Adjusting share of As replaced by Sb to reach a chosen density in Al5GaAs5P (Pm)

Task: set the share of As replaced by Sb so that the density of Al5GaAs5P (Pm) is 3.97 g/cm³, within 0.02 g/cm³. Method: PET-OMat-S. Program: UPET. Runs are possible only at 0, 40, 60, 80 and 100 %.

At 0 %, the first run gives 3.66 g/cm³.

Run 1 was at an end of the available range. The value was too low. The search continues on the one remaining side. Setting 40 % gives 3.87 g/cm³.

Drawing a straight line through the last two results points to about 59 %. The next run is at 60 %, the nearest possible. It gives 3.96 g/cm³.

The result is close enough to the target. No further run is needed.